Target: a volume per atom of 14.94 Å³ for AlN (zinc blende), within 0.50 Å³. Calculations with PBEsol in VASP 6.6.1 search over share of N replaced by P. The search is limited to runs at 0, 25, 50, 75 and 100 %.

The search starts at 0 % and gets 10.49 Å³.

The first run sat at the edge of the settings and fell short. Only one side is left to try. 50 % comes next and yields 14.76 Å³.

That is close enough to 14.94 Å³, within tolerance, so no further run is made.